At what share of O replaced by S does Y2O3 (Pbcn) arrive at a band gap of 4.248 eV, give or take 0.100 eV? The search below answers this with PBEsol calculations in VASP. Because runs can only be performed at 0, 16.7, 50, 83.3 and 100 %, the question comes down to choosing among these settings.

The first run, at 83.3 %, gives 2.191 eV. Too low, then. With just one result there is no telling which way to turn, so the search tries 16.7 % next and obtains 2.966 eV.

The last step went the right way but not far enough, so the next run goes further, to 0 %. It gives 4.282 eV. This result is close enough to the target of 4.248 eV, and the search stops. Between the runs, the value would hit exactly 4.248 eV at about 0.4 %.